Which of 10 crystals that contain mercury has a minimum direct gap of 0.73 eV, to within 0.07 eV? To answer this, candidates are calculated one after another with WC in FLEUR. The calculations were performed on structures that had been relaxed with PBE beforehand. The following table gives the known mean atomic mass for every candidate.

| candidate | mean atomic mass (u) |
|---|---|
| Na2HgO2 (I4/mmm) | 55.71 |
| MgHgTe2 (P6_3mc) | 120.02 |
| HgSiO3 (C2/m) | 55.33 |
| Al2HgS4 (spinel) | 54.68 |
| MgHgF4 (Cmmm) | 50.15 |
| Mg5HgO6 (C2/m) | 34.84 |
| MgZn2Hg3S6 (P3m1) | 79.10 |
| Zn2Hg3PbS6 (P3m1) | 94.34 |
| Zn4HgS5 (R3m) | 62.24 |
| MgHgTeSe (Pmm2) | 107.87 |

Among crystals that contain mercury, a higher mean atomic mass has in earlier results mostly gone with a smaller minimum direct gap, and the selection is guided accordingly.

1. Mg5HgO6 is calculated first. Its minimum direct gap is 1.42 eV.
2. As the result exceeds the target, the next candidate should have a higher mean atomic mass. Zn4HgS5, at 62.24 u, is chosen and yields 0.71 eV.

This result matches the target within the tolerance, so the crystal is the one being looked for. The search required two runs.